**Screening crystals that contain scandium for a target minimum direct gap**

Calculations with PBEsol in VASP, done for one candidate at a time, are used to find which of 9 crystals that contain scandium has a minimum direct gap of 0.805 eV, within 0.100 eV. Earlier calculations give the following values of formation energy for the candidates.

\begin{tabular}{lrr}
\hline
candidate & structure & formation energy (eV/atom) \\
\hline
LaSc2AlO6 & P-3m1 & -3.156 \\
LiScO2 & I4\_1/amd & -3.099 \\
YScAl2N4 & P2/m & -1.515 \\
ScGaN2 & P-3m1 & -1.114 \\
ScAl3In2N6 & P3m1 & -0.928 \\
ScAl2N3 & I-4m2 & -1.494 \\
La2YScO6 & P2\_1/c & -3.604 \\
Sc2Se3 & C2/m & -1.659 \\
ScAlCdO4 & R3m & -2.413 \\
\hline
\end{tabular}

Earlier results for crystals that contain scandium show that those with a higher formation energy mostly have a smaller minimum direct gap. This guides the choice of candidates.

1. The search begins with La2YScO6, which gives 4.232 eV.
2. For ScGaN2, chosen for its higher formation energy of −1.114 eV/atom after a result that was too high, the calculation gives 0.925 eV.
3. Linear estimate from the last two results: a formation energy of about −1.024 eV/atom. Nearest among those left is ScAl3In2N6 with −0.928 eV/atom. Its result is 0.754 eV.

This is the crystal that was looked for, and the search ends here.